**InSe (P6_3/mmc): finding the biaxial strain in the (0001) plane that gives the wanted minimum direct gap**

This search looks for the biaxial strain in the (0001) plane giving InSe (P6_3/mmc) a minimum direct gap of 1.05 eV, with a tolerance of 0.02 eV. Each run is an r2SCAN+D4 calculation in the unnamed code. For reference, the available settings are -0.8, 0, +0.8 and +1.6 %, and no others.

We begin at 0 %, which gives 0.88 eV. As the value is too low and a single run gives no direction, the next run is at +0.8 %. It comes out at 0.73 eV. By a linear estimate the target sits at about −0.91 %, so the next run is at the nearest available setting, −0.8 %. Result: 1.04 eV. Inside the tolerance, so no further runs are needed. Three runs in all.